The share of As replaced by P at which YAs (rock salt) reaches the target transverse speed of sound

This search looks for the share of As replaced by P at which the transverse speed of sound of YAs (rock salt) equals 3.6 km/s, with a tolerance of 0.1 km/s. The calculations are done with PET-OMAD-S in UPET 0.3.1. Only the settings 0, 25, 50, 75 and 100 % can be computed.

At 25 %, the starting point, the result is 3.0 km/s.
This is too low, and one run does not show which direction to take. A second run at 50 % gives 3.1 km/s.
The last step went the right way but not far enough. The next run, at 75 %, gives 3.3 km/s.
The direction was right and the step too short. At 100 %, further on, the value is 3.6 km/s.
The target was 3.6 km/s. This result is within the tolerance, so no further run is needed.